Among 11 crystals of three elements, one with a band gap of 0.8 eV within 0.1 eV is the goal. We compute the band gap candidate by candidate with PW91 in GPAW 26.7.0. Before these calculations, the crystal structures had been relaxed with PBE.

Each candidate's mean atomic mass is known in advance, as the following table shows.

```
candidate  structure  mean atomic mass (u)
NaIO4         I4_1/a                 35.65
Sr3PbF8         Cmmm                 51.84
In3SbAs2        Imm2                102.68
LiNbO3          R-3c                 29.57
Ga2AsP         P-4m2                 61.34
AgGaS2         I-42d                 60.43
InCuO2        Pna2_1                 52.59
Zn3TeO2       Cmc2_1                 59.29
InAlSb2          R3m                 96.33
VMoN2          P-3m1                 43.73
Ga4Sb3As        P3m1                 89.89
```

Among crystals of three elements, a higher mean atomic mass mostly goes with a smaller band gap, as earlier results show. The search uses this to pick candidates.

First in line is Sr3PbF8, with a calculated band gap of 5.2 eV.

The value lies above the target, and In3SbAs2, with a higher mean atomic mass of 102.68 u, comes next. The calculation yields 0.0 eV.

The linear estimate from the two latest results points to a mean atomic mass near 94.86 u. The closest remaining candidate is InAlSb2, at 96.33 u, which yields 0.2 eV.

Since the value is too low, the search moves to Ga4Sb3As, whose mean atomic mass is lower at 89.89 u. Its result is 0.0 eV.

The result for Ga4Sb3As runs against the rule of thumb and moves away from the target. Since the mean atomic mass is not the whole story, the search carries on. Since the value is too low, the search moves to Ga2AsP, whose mean atomic mass is lower at 61.34 u. Its result is 0.8 eV.

This crystal fits the target of 0.8 eV, and the search concludes after five runs in total.